The task is to find, among 11 lead-doped crystals, a crystal with a substitution energy of 1.73 eV within 0.20 eV. We calculate one candidate after another with SevenNet-l3i5, using SevenNet 0.13.0. The table below lists the distance to the site's neighbours for each candidate, taken from earlier calculations.

| candidate | crystal structure | defect | mean distance to neighbours (Å) |
|---|---|---|---|
| GaCuTe2 | R-3m | Pb-doped, cell of 28 atoms | 3.11 |
| Al4As3P | Pmm2 | Pb-doped, cell of 32 atoms | 2.75 |
| Al2Ga3Sb5 | R3m | Pb-doped, cell of 30 atoms | 2.96 |
| AlGaO3 | R3c | Pb-doped, cell of 40 atoms | 2.24 |
| AuSb2 | Pa-3 | Pb-doped, cell of 24 atoms | 2.96 |
| TaAl3 | I4/mmm | Pb-doped, cell of 36 atoms | 2.91 |
| Al5Cu | P-3m1 | Pb-doped, cell of 24 atoms | 2.91 |
| HfTi4N4 | I4/m | Pb-doped, cell of 36 atoms | 2.48 |
| CrNiAs | P-62m | Pb-doped, cell of 27 atoms | 2.57 |
| TiNb4AlC2 | P-6m2 | Pb-doped, cell of 32 atoms | 3.04 |
| AlGaCl6 | – | Pb-doped, sheet, cell of 32 atoms | 2.81 |

The choice follows a trend from earlier results. In lead-doped crystals, the substitution energy is mostly lower when the distance to the site's neighbours is larger.

The search opens with Pb-doped Al5Cu, which gives 1.41 eV.

With the result below the target, we turn to a smaller distance to the site's neighbours. The candidate Pb-doped AlGaCl6 has a distance to the site's neighbours of 2.81 Å and gives 0.88 eV.

Against the rule of thumb, Pb-doped AlGaCl6 takes us further from the target. The distance to the site's neighbours alone does not decide the outcome, and we go on. Because the result is too low, we move to a smaller distance to the site's neighbours and choose Pb-doped Al4As3P (2.75 Å). Its result is 1.63 eV.

The result falls within the tolerance, so this is the crystal the search is after.